At which strain along [100] under uniaxial stress does the volume per atom of MgZn5O6 (Cm) reach 11.798 Å³? We allow a tolerance of 0.007 Å³ and find the answer with PBEsol calculations in VASP. Only the following settings are open to us for calculations: -3, -2, -1 and 0 %. Any answer must come from one of these.

To start, we run the calculation at 0 %. It gives 11.857 Å³. Let us use what we know from physics. The current value is too high, and stretching a crystal usually gives it more volume. That points us toward -2 %, and the calculation gives 11.785 Å³. The target lies between the results at -2 % and 0 %, so the next run is at -1 %, which lies between them. It gives 11.821 Å³. The search ends without a matching setting. The target of 11.798 Å³ lies between the results for -2 % and -1 %, which are neighbouring settings, but neither result is within the tolerance. The closer of the two is -2 %, with 11.785 Å³. A straight line between the two results would reach the target at about -1.6 %.